The mean nearest-neighbour distance of Al8As5P3 (R3m) as a function of biaxial strain in the (0001) plane

Calculations with PET-OMAD-S, run in UPET 0.3.1, were set up to find the biaxial strain in the (0001) plane at which the mean nearest-neighbour distance of Al8As5P3 (R3m) reached 2.4184 Å, give or take 0.0010 Å. Only a fixed set of settings was available for the simulations: -1, 0, +1 and +2 %.

The search began at +2 %, which gave 2.4234 Å.

With the current value too high, the search drew on a basic fact: stretching a crystal usually moves its atoms apart. Following it, the next run was made at +1 % and gave 2.4178 Å.

This matched 2.4184 Å closely enough, and the search was complete.

The runs, interpolated, placed exactly 2.4184 Å near +1.11 %.